The goal is the share of B replaced by Al that brings the Young's modulus of BN (zinc blende) to 448.18 GPa, with a tolerance of 30.00 GPa. The runs use PBEsol in VASP. The available runs cover 0, 25, 50, 75 and 100 % and no other settings.

At 0 %, the first calculation yields 873.27 GPa.

An extreme setting gives the first value, and that value is too high. The search therefore continues on the one remaining side with 25 %, which returns 579.29 GPa.

Since the last step did not go far enough, the next run lies beyond it, at 50 %, and gives 438.11 GPa.

That is within the tolerance, which ends the search after three runs.